On the strain along [010] under uniaxial stress at which WMo3Se3S5 (Pm) attains a prescribed density

The question is at which strain along [010] under uniaxial stress the density of WMo3Se3S5 (Pm) reaches 6.486 g/cm³, to within 0.007 g/cm³. Calculations with UPET at the PET-OMat-S+D3(BJ) level are used to answer it. Calculations are, however, available only at 0, +1, +2 and +3 %, so the answer must be drawn from these settings alone.

Starting at 0 %, one obtains 6.535 g/cm³. Because stretching a crystal usually lowers its density, a value that is too high indicates which side of the range to explore. The next run, at +1 %, yields 6.498 g/cm³. The last step went in the right direction but not far enough, so the next run is at +3 %, further on. It gives 6.430 g/cm³. As the target is bracketed by +1 % and +3 %, the next point is taken at +2 %, within that interval, giving 6.463 g/cm³. Thus no available setting reproduces the target of 6.486 g/cm³ to within the tolerance. It lies between the values obtained for the adjacent settings +1 % and +2 %. The closer is +1 %, with 6.498 g/cm³, and interpolating in a straight line between the two gives about +1.3 %.